Finding the biaxial strain in the (001) plane at which TiRh (P4/mmm) reaches a set density of states near the Fermi level

Calculations with PBE in Quantum ESPRESSO determine at which biaxial strain in the (001) plane the density of states near the Fermi level of TiRh (P4/mmm) reaches 1.234 states/eV per atom, to within 0.006 states/eV per atom. The accessible settings are limited to 0, +1.2, +2.4 and +3.6 %.

Starting at +1.2 %, the value is 1.273 states/eV per atom.

One run cannot show the direction for a value above the target. A run at 0 % is added and gives 1.238 states/eV per atom. The value falls within the tolerance, and no further runs are needed.